Screening crystals that contain zinc for a target formation energy

Which of 9 crystals that contain zinc has a formation energy of −1.3737 eV/atom, to within 0.0600 eV/atom? We calculate the formation energy for one candidate at a time, using vdW-DF-cx in SIESTA. The following table gives the mean atomic mass of each candidate. These values are already known.

```
candidate         mean atomic mass (u)
ZnCdSnO4 (Pmma)                  51.50
ZnCd2SeS2 (Imm2)                 72.22
Zn5SeS4 (R3m)                    53.41
Zn3In2Ni3 (Pmm2)                 75.23
Mg2ZnHgTe4 (Cm)                 103.12
Zn6Mo (Fm-3m)                    69.75
Zn2Pb2As3P (C2)                 100.11
Mg3Zn2CdO6 (Pm)                  34.34
MgZn3S4 (P3m1)                   43.59
```

In earlier results for crystals that contain zinc, the mean atomic mass and the formation energy mostly rise together, with a higher mean atomic mass going with a higher formation energy. This tells us which candidate to pick.

1. Our first calculation is for ZnCdSnO4, and it gives −1.5520 eV/atom.
2. That falls short of the target, so we choose a candidate with a higher mean atomic mass, namely Zn6Mo at 69.75 u. The calculation gives 0.0257 eV/atom.
3. Using a linear estimate from the last two results, the target should lie at a mean atomic mass of about 53.56 u. The nearest candidate left is Zn5SeS4, at 53.41 u, which gives −0.9114 eV/atom.

Let us take stock after three runs. The results and the rule we followed both point to mean atomic mass between 51.50 u and 53.41 u for the crystal we are looking for. Unfortunately, no untried candidate lies in that window, and so we stop. For the record, ZnCdSnO4 came closest, with −1.5520 eV/atom.